We search for the strain along [010] under uniaxial stress at which the uniaxial stress of Zr3HfSe6S2 (Pm) reaches -1.440 GPa within 0.300 GPa, using SevenNet-0+D3(BJ) calculations in SevenNet 0.13.0. The available settings are limited to -3, -1.5, +1.5 and +3 %.

At -3 %, the first calculation yields -2.700 GPa. The current value is too low. Since more stretching needs more tensile stress, the next run uses -1.5 % and gives -1.311 GPa.

The result meets the target of -1.440 GPa within the tolerance, so the search stops after two runs. Between the runs, exactly -1.440 GPa corresponds to roughly -1.64 %.